In this part I wanted to find out at which biaxial strain in the (0001) plane the density of Co4SiGe3 (R3) reaches 8.00 g/cm³, within 0.02 g/cm³. To answer this I ran calculations with PBE in CP2K 2026.2. Runs were possible only at 0, +1, +2 and +3 %, so I had to choose from these values.

For a starting point I chose 0 %. This gave 8.21 g/cm³.

The value so far was too high. Since stretching a crystal usually lowers its density, I moved to +2 %, which gave 7.99 g/cm³. The result is within the tolerance, which ended the search after two runs.